At which biaxial strain in the (0001) plane does the minimum direct gap of SrPtTeO6 (P312) come to 2.69 eV, within 0.02 eV? Calculations with PBEsol in CP2K 2026.2 are used to answer this. The geometries were taken from an earlier relaxation with r2SCAN. Calculations are available only at the following settings: -4.5, -3, -1.5 and 0 %.

The first setting tried is 0 %, and the value there is 2.35 eV. With the first value too low at an end of the available range, all remaining settings lie on one side of it. Next comes -1.5 %, at which the result is 2.52 eV. A linear estimate based on the last two runs gives about -3.0 %. Taking the nearest available setting, -3 %, the result is 2.68 eV. That is close enough to 2.69 eV, and no further runs are made. In total three runs were needed.